Search over pressure for a prescribed volume per atom of CoS2 (Pa-3)

The pressure is varied until the volume per atom of CoS2 (Pa-3) equals 12.6 Å³ to within 0.1 Å³. Each run is a calculation with PBEsol in VASP. The set of admissible settings is restricted to 0, 1.5, 3 and 4.5 GPa.

A first calculation is carried out at 0 GPa. It gives 13.1 Å³. With the value too high, the relation that pressure lowers the volume per atom determines the side on which to continue. The run at 3 GPa returns 12.8 Å³. The straight line through the two latest results crosses the target at about 5.0 GPa. Accordingly, the next run is made at 4.5 GPa, the closest available setting. It gives 12.6 Å³. This value agrees with the target of 12.6 Å³ within the tolerance, so no further run is required.